## Finding the biaxial strain in the (001) plane at which LaRh2As2 (P4/nmm) reaches a target density of states near the Fermi level

The aim is to find the biaxial strain in the (001) plane at which the density of states near the Fermi level of LaRh2As2 (P4/nmm) equals 0.747 states/eV per atom to within 0.007 states/eV per atom. I use LDA calculations carried out with GPAW. For the crystal structures, I relied on a prior relaxation performed with r2SCAN. For this question I was limited to -1.5, -0.75, 0, +0.75 and +1.5 %.

The initial run at 0 % gives a value of 0.689 states/eV per atom. The value so far falls short of the target. To find the right direction, I make a second run at +0.75 % and find 0.728 states/eV per atom. The last step went in the right direction but not far enough, so I continue to +1.5 %. This gives 0.765 states/eV per atom. Neither +0.75 % nor +1.5 % reaches 0.747 states/eV per atom within the tolerance, although these neighbouring settings enclose it. I therefore report +1.5 %, whose result of 0.765 states/eV per atom is the closest. From a linear interpolation between the two results, the target would be met at about +1.14 %.